Which pressure gives ReMoTe4 (P-6m2) a volume per atom of 25.88 Å³, within 0.10 Å³? Calculations with rVV10, carried out in the unnamed plane-wave code, settle this. Calculations are available only at 0, 0.5, 1 and 2 GPa.

The search begins at 0 GPa, which yields 26.83 Å³. The value so far is too high. It is known that pressure lowers the volume per atom. The next run therefore uses 1 GPa, which gives 26.14 Å³. The last step went the right way but not far enough. The next run is at 2 GPa, further on. It gives 25.59 Å³. A linear interpolation between the results for 1 GPa and 2 GPa reaches the target of 25.88 Å³ at about 1.47 GPa. That point lies between two available settings. Neither of them meets the tolerance. The closest result is 26.14 Å³, for 1 GPa.